# The band gap across crystals that contain chromium: finding a match to a target

We have 9 crystals that contain chromium and want one with a band gap of 3.28 eV, give or take 0.10 eV. The band gap is obtained from HSE06 calculations in VASP, for one candidate after another. Before these calculations, the structures were relaxed using r2SCAN+rVV10, which is not the method used for the values here. The candidates and their known mean atomic masses are as follows.

```
candidate,structure,mean atomic mass (u)
Cr2TeI2O,Pmm2,83.57
CrSb2F12,P-1,34.90
CrClO,Pmmn,34.48
CrSBr,Pmmn,54.65
ZrCrSe4,P2/m,76.52
VCrP2Se8,C2,66.39
CrCl3,R-3,39.59
Cr2SI2O,Pmm2,67.64
CrF6,R-3,23.71
```

We choose with a rule drawn from earlier results for crystals that contain chromium: a higher mean atomic mass mostly means a smaller band gap.

For the first candidate, CrSb2F12, the calculation gives 2.10 eV. Since this falls short, we choose a candidate with a lower mean atomic mass, namely CrF6 (23.71 u). Its result is 3.23 eV. So this crystal is the answer, matching 3.28 eV closely enough.